Target: a lattice parameter a of 7.849 Å for Zn3AsP (Cmme), within 0.020 Å, reached by adjusting the pressure. Each run is a PET-OMAD-S calculation in UPET 0.3.1. The available settings are limited to 0, 4, 8 and 16 GPa.

The search begins at 8 GPa, which gives 7.740 Å.

So far the result is too low. It is known that pressure usually shortens the lattice parameters. The next setting was therefore 0 GPa, which gave 7.992 Å.

A straight line through the two latest results meets the target at about 4.5 GPa. The setting 4 GPa is taken as nearest and gives 7.848 Å.

This result lies within the tolerance, so no further runs are needed. Total: three runs.